## Strain along [001] under uniaxial stress as a means of setting the volume per atom of HfSi3Ge2N8 (Cm)

This study seeks the strain along [001] under uniaxial stress that brings the volume per atom of HfSi3Ge2N8 (Cm) to 9.88 Å³, within 0.01 Å³, by means of PBEsol calculations with Quantum ESPRESSO 7.5. In the present work, only the settings 0, +0.8, +1.6 and +2.4 % were accessible to calculation.

An initial calculation at 0 % yields 9.74 Å³.

The current value is too low. As stretching a crystal usually gives it more volume, the appropriate next setting is +1.6 %, for which the calculation returned 9.83 Å³.

A linear estimate based on the last two runs places the target near +2.49 %. The closest available setting is +2.4 %, which yields 9.88 Å³.

This falls within the tolerance, and the search is accordingly concluded.